My aim in this section is to find the pressure at which NaYBi6 (P4/mmm) attains a lattice parameter a of 4.78 Å, to within 0.01 Å. The calculations were done with PBEsol, using VASP 6.6.1. The available data are limited to the settings 0, 1.5, 3, 4.5 and 6 GPa.

I started the search at 6 GPa, where the value comes out as 4.67 Å. It is known that pressure usually shortens the lattice parameters. With the current value too low, this points me towards 4.5 GPa, where the result is 4.70 Å. From the last two runs, a linear estimate puts the target at roughly 0.5 GPa. At 0 GPa, the nearest available setting, the result is 4.82 Å. A linear estimate from the last two results places the target near 1.5 GPa. I therefore ran at 1.5 GPa, the closest setting available, which gives 4.78 Å. This meets the target of 4.78 Å within the tolerance, which concludes the search.